Here's the question. We have 11 crystals of space group P-6. Which one has a maximum zone-centre phonon frequency without LO shift of 955.5 cm⁻¹, within 20.0 cm⁻¹? We calculate the maximum zone-centre phonon frequency without LO shift with PET-OMAD-S in UPET, one candidate at a time. We don't have to calculate the mean atomic mass. It's already known for every candidate:

```
candidate   mean atomic mass (u)
Ti3Sn3N8                    43.7
Zr3Sn3N8                    53.0
TaNbP2                      84.0
Hf3Ge3N8                    61.8
Y3CuTeSeS3                  70.3
Hf3Sn3N8                    71.7
Ta2VN3                      75.8
V3B3N8                      21.2
Ta2WN3                      98.0
Hf3Si3N8                    52.3
Zr3Si3N8                    33.6
```

Here is a useful trend. Among crystals of space group P-6, when the mean atomic mass is higher, the maximum zone-centre phonon frequency without LO shift is mostly lower. Earlier results show this. We follow it.

For Hf3Ge3N8, the maximum zone-centre phonon frequency without LO shift is 863.2 cm⁻¹. That's our starting point. The value is too low, so we move to a lower mean atomic mass. We take Hf3Si3N8 (52.3 u) and get 956.2 cm⁻¹. That is close enough to 955.5 cm⁻¹. We are done after two runs.